Target minimum direct gap of SiGe (wurtzite): determination of the thickness of a hydrogen-capped film with (10-10) faces

The thickness of a hydrogen-capped film with (10-10) faces is sought at which SiGe (wurtzite) has a minimum direct gap of 0.942 eV within 0.020 eV. Each run is an r2SCAN calculation in GPAW. The choice of setting is restricted to 6.8, 10.2, 13.6 and 16.9 Å.

First run: 6.8 Å, with 1.302 eV.

The first run used an extreme setting and gave a value that is too high, which leaves settings on one side only. The next is 13.6 Å, giving 0.933 eV. This meets the target within the tolerance, and no further runs are needed.